Search over biaxial strain in the (0001) plane for a target density in Nb3WS8 (P-6m2)

The aim is to determine the biaxial strain in the (0001) plane for which Nb3WS8 (P-6m2) attains a density of 5.415 g/cm³, within a tolerance of 0.010 g/cm³. The calculations are carried out in GPAW 26.7.0 with PBE+D3(BJ). Calculations are available only at the following settings: -1, 0, +1 and +2 %.

A first calculation at −1 % returns 5.516 g/cm³. So far the result is too high. It is known that stretching a crystal usually lowers its density. The search therefore moves to +1 %, which yields 5.331 g/cm³.

A straight line through the last two runs reaches the target at about +0.1 %. The nearest available setting is 0 %, which gives 5.421 g/cm³. This value meets the target of 5.415 g/cm³ within the tolerance, which concludes the search.

For reference, all runs are summarised below in chronological order.

| strain (%) | density (g/cm³) |
|---|---|
| −1 | 5.516 |
| 1 | 5.331 |
| 0 | 5.421 |